Which of 10 crystals that contain cobalt has a Debye temperature of 336.5 K, within 4.0 K? This is answered by calculating the Debye temperature of one candidate at a time, with SevenNet-0 in SevenNet 0.13.0.

Listed below is the volume per atom for each candidate, known from calculations carried out earlier.

```
candidate   structure  volume per atom (Å³)
Co4Cu              Cm                  11.1
Ga3CoCu          P3m1                  14.5
Co2NiPt3         C2/m                  13.6
TiNbCo4          Pmma                  12.5
MnFeCo3Ni3       R-3m                  11.1
Nb6CoRh          Pm-3                  17.0
CoNiSn2          Pmma                  17.3
Co3NiPd4         R-3m                  13.4
CoNi2RuSi8        R3m                  13.7
Co5Cu           P-6m2                  11.0
```

Among crystals that contain cobalt, earlier results suggest that the Debye temperature mostly falls as the volume per atom rises. The search uses this to choose the next candidate.

The search begins with TiNbCo4, which gives 368.0 K. To bring the result down, the search picks a crystal with a larger volume per atom: CoNi2RuSi8 (13.7 Å³). It gives 245.0 K. Drawing a straight line through the last two points gives a volume per atom of roughly 12.8 Å³ for the target, and the nearest remaining candidate, Co3NiPd4 (13.4 Å³), yields 334.8 K. This crystal meets the target of 336.5 K, which ends the search.